This search covers 8 films with (010) faces. The aim is an electron affinity of 4.286 eV, with a tolerance of 0.070 eV, and the electron affinity is computed with PBEsol in Quantum ESPRESSO for one candidate at a time.

Below are the values of band gap for all candidates, as obtained in earlier calculations.

```
candidate         crystal structure    film  band gap (eV)
Zn2Cd2TeSe3(010)                 Cm   8.4 Å            1.6
AlGa2InP4(010)                   Cm   3.9 Å            1.9
GaInN2(010)                      Cm  10.1 Å            0.8
AlHO2(010)                     Pnma   7.1 Å            3.9
AlBN2(010)                       Cm   4.1 Å            1.3
Al3GaSb3P(010)                   Cm   4.2 Å            1.4
Si3Ge3SnC(010)                   Cm   3.8 Å            0.6
Sc3Al2N5(010)                  Immm   4.4 Å            1.2
```

Within films with (010) faces, earlier results link a larger band gap to a smaller electron affinity in most cases. This relation shapes the choice of candidates. The search begins with AlHO2(010), with an electron affinity of 2.635 eV. This falls short of the target. A candidate with a smaller band gap is needed, and Zn2Cd2TeSe3(010), with a band gap of 1.6 eV, gives 3.964 eV. That is too low, so the next candidate should have a smaller band gap. We chose Sc3Al2N5(010), whose band gap is 1.2 eV, and it gives 2.656 eV. For Sc3Al2N5(010) the value went the wrong way, which shows that the band gap alone does not decide the outcome. Since the value is too low, we picked Si3Ge3SnC(010), which has a smaller band gap of 0.6 eV. The result is 4.308 eV. This crystal is the one we were looking for, so the search stops here.